At which biaxial strain in the (0001) plane does the mean nearest-neighbour distance of Hf4C3N (R-3m) come to 2.2777 Å, within 0.0008 Å? Calculations with PET-OMAD-S in UPET are used to answer this. Runs can be performed at -0.5, 0, +0.5 and +1 %, and at no other setting.

The search starts at +1 %, with a result of 2.2823 Å.

It is known that stretching a crystal usually moves its atoms apart. As the value was too high, the search moved to 0 %, and the result was 2.2722 Å.

A straight line through the last two runs reaches the target at about +0.54 %. The nearest available setting is +0.5 %, which gives 2.2772 Å.

The run at +0.5 % gives 2.2772 Å, which meets the target of 2.2777 Å. The search took three runs.

All runs are collected in the following table in the order of execution.

```
strain (%)  mean nearest-neighbour distance (Å)
1                                        2.2823
0                                        2.2722
0.5                                      2.2772
```